For CaCN2 (R-3m), the pressure is sought at which the lattice parameter a equals 3.534 Å, with a tolerance of 0.008 Å. The values are obtained from calculations with r2SCAN in VASP 6.6.1. Results can be obtained at 0, 2, 4, 6 and 8 GPa, and at no other settings.

At 0 GPa, the first run produces a value of 3.689 Å. It is known that pressure usually shortens the lattice parameters. As the value at this stage is too high, the search proceeds to 4 GPa, which gives 3.603 Å. A straight line fitted to the last two values meets the target at approximately 7.2 GPa. The run at 8 GPa, the setting closest to this estimate, returns 3.530 Å. With 3.530 Å at 8 GPa, the target is reached. The search thus concluded after three runs.